Using PBE in VASP, I searched for the pressure at which the calculated density of ScVSi2 (Pmma) equals 4.295 g/cm³ to within 0.010 g/cm³. Calculations can be carried out only at the following settings: 0, 2.5, 5 and 7.5 GPa.

My first run used 0 GPa and gave a value of 4.132 g/cm³.
Given that pressure raises the density, and that the value so far was too low, the appropriate next setting was 2.5 GPa. At this setting I found 4.219 g/cm³.
A linear estimate from the last two runs places the target near 4.7 GPa. I therefore ran at 5 GPa, the closest setting available, and obtained 4.301 g/cm³.
This lies within the tolerance around the target of 4.295 g/cm³, so I ended the search after three runs.